This memo tracks a search: for ZnCdSeS (P3m1), what biaxial strain in the (0001) plane brings the volume per atom to 22.516 Å³ within 0.030 Å³? Each run uses LDA in VASP. Keep in mind that the calculations can only be done at -2.25, -1.5, -0.75 and 0 %.

The first run, at -2.25 %, gives 22.093 Å³. So far the result is too low. We know that stretching a crystal usually gives it more volume, so that points to -0.75 % as the next setting. It gives 22.528 Å³. That result is within the tolerance, which wraps up the search after two runs. An interpolation between the runs gives about -0.791 % as the setting for exactly 22.516 Å³.